Exercise: at which biaxial strain in its plane does the film height of GaIn5Se6 (single layer) reach 5.18 Å, within 0.01 Å? Calculations with PET-OMAD-S in UPET answer this. The available settings are limited to 0, +1.2, +2.4 and +4.8 %.

At +2.4 %, the first run gives 5.13 Å.

The value is below the target, but one point gives no direction. A second run at 0 % gives 5.23 Å.

Drawing a straight line through the last two points puts the target near +1.2 %. We run the nearest setting, +1.2 %, and get 5.18 Å.

This lies within the tolerance, so the search ends after three runs.